### Identifying, among crystals of space group P-3m1 that contain oxygen, a crystal of given mean nearest-neighbour distance

Which of 13 crystals of space group P-3m1 that contain oxygen has a mean nearest-neighbour distance of 1.831 Å, within 0.040 Å, is determined by calculating the mean nearest-neighbour distance of one candidate at a time with PET-MAD-S 1.6+D3(BJ) in UPET 0.3.1. Known values of the mean atomic mass are available for all candidates and are given in the following table.

\begin{tabular}{lr}
\hline
candidate & mean atomic mass (u) \\
\hline
NiO2 & 30.23 \\
Sc2O3 & 27.58 \\
WMoO4 & 57.30 \\
La2O3 & 65.16 \\
AlGaCu2O4 & 35.97 \\
Al2GaInO6 & 33.45 \\
Hf2SnO6 & 63.52 \\
Mg2GeO4 & 26.46 \\
CdH2O2 & 29.28 \\
MgH2O2 & 11.66 \\
Zr2TiO6 & 36.26 \\
ZrP2H2O6 & 22.83 \\
ZnH2O2 & 19.88 \\
\hline
\end{tabular}

Within crystals of space group P-3m1 that contain oxygen, earlier results associate a higher mean atomic mass mostly with a larger mean nearest-neighbour distance, which guides the choice.

The first candidate is La2O3, with a calculated mean nearest-neighbour distance of 2.421 Å.

As the result lies above the target, Zr2TiO6 is chosen next for its lower mean atomic mass of 36.26 u. It yields 2.112 Å.

Since the value exceeds the target, the search moves to a lower mean atomic mass and takes ZrP2H2O6 (22.83 u). Its result is 1.524 Å.

A straight line through the last two results places the target at a mean atomic mass of about 29.84 u. Of the remaining candidates, NiO2 comes closest, at 30.23 u, and gives 1.857 Å.

This lies within the tolerance, which identifies this crystal as the one sought.